The strain along [100] under uniaxial stress at which TaCoIrRu (Pmmm) reaches a target density

The aim is to find the strain along [100] under uniaxial stress at which the density of TaCoIrRu (Pmmm) reaches 16.226 g/cm³, to within 0.007 g/cm³. This is determined from calculations with PBEsol in CP2K. Calculations are available only at -1.6, -0.8, 0, +0.8 and +1.6 %.

The search begins at 0 %, which gives 16.273 g/cm³. At this stage the result is too high. It is known that stretching a crystal usually lowers its density, so the search moved to +0.8 %, which gave 16.239 g/cm³. This moved towards the target but fell short. A run further on, at +1.6 %, gives 16.202 g/cm³. No available setting reaches 16.226 g/cm³ within the tolerance. The adjacent settings +0.8 % and +1.6 % give results on either side of it. Setting +0.8 % is the closer, with 16.239 g/cm³, and a linear estimate between the two gives about +1.08 %.

Below is the full set of runs, listed in the order performed.

| strain (%) | density (g/cm³) |
|---|---|
| 0 | 16.273 |
| 0.8 | 16.239 |
| 1.6 | 16.202 |